The task is to find the pressure at which the maximum zone-centre phonon frequency without LO shift of Al2CO (P-6m2) reaches 769 cm⁻¹, within 1 cm⁻¹. We answer it with SevenNet-0+D3(BJ) calculations in SevenNet. Here the available settings are 0, 3, 6 and 9 GPa, and results exist for no others.

At 3 GPa, the first run gives a value of 763 cm⁻¹. This is too low, and with a single run it is not clear which way to go, so a second run is made at 0 GPa. It gives 759 cm⁻¹. This moved away from the target, so we turn round and try 6 GPa, on the other side, obtaining 769 cm⁻¹. Since this lies within the tolerance of the target value, we stop here, having made three runs in total.